Finding the biaxial strain in the (0001) plane that gives TiFe3O6 (R3) a chosen density

Our goal: tune the biaxial strain in the (0001) plane until the density of TiFe3O6 (R3) comes to 5.017 g/cm³, to within 0.008 g/cm³. Each run is a PBE calculation done in VASP. The list of possible settings is short: -1, 0, +1 and +2 %. Nothing outside that list can be run.

At +2 %, our first calculation comes out at 4.915 g/cm³.

Here the physics tells us where to go: stretching a crystal usually lowers its density. Our value is too low, so we step to 0 % and get 5.021 g/cm³.

This is close enough to 5.017 g/cm³, and we can stop after two runs.

An interpolation between the runs suggests that exactly 5.017 g/cm³ is reached at about +0.08 %.